**Screening crystals that contain yttrium for a given band gap**

The band gap of 12 crystals that contain yttrium is calculated one candidate after another with PW91 in FLEUR, until one is within 0.100 eV of 0.413 eV. The crystal structures had been relaxed with PBE before these calculations. The mean atomic mass of each candidate is already known and is listed below.

| candidate | structure | mean atomic mass (u) |
|---|---|---|
| YMn6SiGe2Sn3 | P-6m2 | 72.9 |
| YCuO2 | R-3m | 46.1 |
| Y2Ru2SiGe | Pmn2_1 | 80.1 |
| LaYAl2O6 | P4/mmm | 37.8 |
| YGa2N3 | P-3m1 | 45.1 |
| Y3Ni6Si2 | Im-3m | 61.4 |
| Y3GaN4 | P-43m | 49.1 |
| GdYAl2O6 | R32 | 39.6 |
| YSc2Al2N5 | C2/m | 30.3 |
| YMn2Sb2 | P-3m1 | 88.5 |
| KYS2 | R-3m | 48.0 |
| YScAlN3 | P3m1 | 33.8 |

For crystals that contain yttrium, earlier results indicate that the band gap is mostly smaller when the mean atomic mass is higher. This rule guided the next choice. Starting with YSc2Al2N5, the calculated band gap is 0.649 eV. Too high a value calls for a higher mean atomic mass. The next candidate, YScAlN3 with 33.8 u, gives 0.392 eV. Since the result agrees with 0.413 eV, this crystal is the one that was looked for.